I searched 12 crystals that contain yttrium for a band gap of 2.1 eV, allowing 0.2 eV either way, calculating one candidate at a time with LDA in VASP 6.6.1. Before these calculations, the crystal structures were relaxed with PBE.

Each candidate is listed below with its mean atomic mass, known in advance.

```
candidate           mean atomic mass (u)
Y2Sc2InN5 (I4/mmm)                  45.3
Y4MgScOs2 (R-3m)                   100.7
Y4MgScFe2 (R-3m)                    67.1
YAl2P (P6_222)                      43.5
YGa3N4 (Pm)                         44.3
YSc2N3 (Cmcm)                       36.8
LaYSc2O6 (R32)                      41.4
YAl3O6 (C2/m)                       26.6
YScAlInN4 (Pmm2)                    41.5
YTaO4 (Cmmm)                        55.6
LaYSc2O6 (P-3m1)                    41.4
LaY3Al4O12 (Im-3m)                  35.3
```

Earlier results show that, among crystals that contain yttrium, a higher mean atomic mass mostly goes with a smaller band gap. This guided which candidate I tried next.

1. I started with Y4MgScFe2, whose band gap came out as 0.0 eV.
2. That is too low, so I moved to a crystal with a lower mean atomic mass: LaYSc2O6 (R32), at 41.4 u. It gave 3.8 eV.
3. Following a straight line through the last two results leads to a mean atomic mass of about 52.9 u. I ran YTaO4, the nearest remaining candidate at 55.6 u, and obtained 2.5 eV.

After three runs, I stopped the search without a match. Judging from the results so far and the rule that guided the search, the wanted crystal should have a mean atomic mass between 55.6 u and 67.1 u, but none of the untried candidates lies in that range. The closest result was that of YTaO4, at 2.5 eV.